The aim was a minimum direct gap of 0.85 eV for GaP (R-3m), with a tolerance of 0.01 eV, reached by varying the biaxial strain in the (10-10) plane. All runs were done in GPAW at the LDA level. Runs were available for -2.4, -1.6, -0.8 and 0 %, and only for these.

At 0 %, the starting point, the result was 1.11 eV.

The value from the first run was too high. That run had used an extreme setting, so all remaining settings lay on one side of it, and -1.6 % came next, giving 0.95 eV.

Taking a straight line through the previous two runs, the target lay at about -2.60 %. -2.4 % was the nearest setting available and gave 0.85 eV.

This lay close enough to 0.85 eV, and the search was ended after three runs.